## Finding the right biaxial strain in the (100) plane for a chosen density in MgTaNbO6 (P-42_1m)

The goal is a density of 6.47 g/cm³ for MgTaNbO6 (P-42_1m), give or take 0.02 g/cm³. The question is what biaxial strain in the (100) plane gets there. We use PBEsol calculations in the unnamed plane-wave code to find out. Runs were possible at a fixed set of settings only. These were -3, -1.5, 0, +1.5 and +3 %.

A first calculation at 0 % gives 6.39 g/cm³.

It is known that stretching a crystal usually lowers its density. With the value too low, the search turns to -1.5 %. The result there is 6.48 g/cm³. That meets the target of 6.47 g/cm³, so the search is over.